Among 12 sheets that contain selenium, which one reaches an electron affinity of 4.783 eV within 0.060 eV? The electron affinity is calculated for a single candidate at a time, using PBE+D3 in PySCF. The calculations start from structures that had already been relaxed with PBE+D3(BJ). Before starting, we gather the band gaps of the candidates from earlier calculations, as shown in the table below.

```
candidate	form	band gap (eV)
HgSnSe2	4 layers	0.6
Sb2Te2Se	single layer	0.7
InSe	parallel, Se over a hollow	1.0
Sb4Se3S3	2 layers	0.9
Bi2Se3	2 layers	0.5
GeSn2Se6	single layer	0.4
GaInSeS	single layer	1.4
BiSbTeSe2	turned 180°, Se over Sb	0.6
Ga2TeSe	2 layers	1.0
SnSe2	3 layers	0.6
GaSe	2 layers	1.5
Sb4Te3Se3	2 layers	0.3
```

To choose the next candidate, we rely on a trend seen in earlier results for sheets that contain selenium: a larger band gap mostly comes with a smaller electron affinity.

We start with Ga2TeSe, which gives 3.902 eV. That is too low, so next comes a crystal with a smaller band gap: GeSn2Se6, whose band gap is 0.4 eV. It gives 5.446 eV. Going by a linear estimate through the last two results, the target lies at a band gap near 0.7 eV. Among the remaining crystals, Sb2Te2Se is closest with 0.7 eV, and it gives 4.228 eV. Since this falls short, the next candidate should have a smaller band gap. We take HgSnSe2, with 0.6 eV, and get 4.824 eV. With this result inside the tolerance, the search has found its crystal after four runs.